**Which of the crystals that contain gallium has the minimum direct gap I want?**

Using r2SCAN+D3(BJ) in the unnamed plane-wave code, I searched 11 crystals that contain gallium for a minimum direct gap of 0.83 eV, within 0.10 eV, one calculation at a time. The table below lists the volume per atom for every candidate, taken from earlier calculations.

```
candidate	volume per atom (Å³)
GaInTe3 (Cmc2_1)	32.2
Ga2SnI6 (R3)	40.6
GaInSeS (P-6m2)	25.5
Al2Ga2SnO8 (C2/m)	11.0
ScGaIn2O6 (R3)	11.6
GaS (C2/m)	21.7
Al3Ga2InN6 (P31m)	11.4
GaInO3 (R-3)	11.0
Ga3In3Te4Se2 (Cm)	31.9
AlGa2BP4 (Pmm2)	21.6
Sr6GaN5 (P6_3/mcm)	20.6
```

In earlier results for crystals that contain gallium, a larger volume per atom is mostly paired with a smaller minimum direct gap. I used that pattern to decide which candidate to try.

I began with AlGa2BP4 and got 1.78 eV. Since the value is too high, I chose Ga3In3Te4Se2, with a volume per atom of 31.9 Å³, which is larger. The result is 0.90 eV. This crystal fits the target of 0.83 eV, and I stopped there after two runs.